The question is at which biaxial strain in the plane normal to [001] the pressure of Al (fcc) reaches -1.4 GPa, within 0.1 GPa. I answered it with LDA calculations in the unnamed plane-wave code. Only the following settings are available for the runs: -3, -2.5, -1.5, -1, -0.5, +0.5, +1, +1.5, +2 and +2.5 %.

The run at +1 % is the starting point, and it yields -0.7 GPa. The value so far is too high. Since stretching a crystal lowers the pressure in it, the next setting to try is +2 %, and that gives -1.4 GPa. That is within the tolerance, so the search stops here.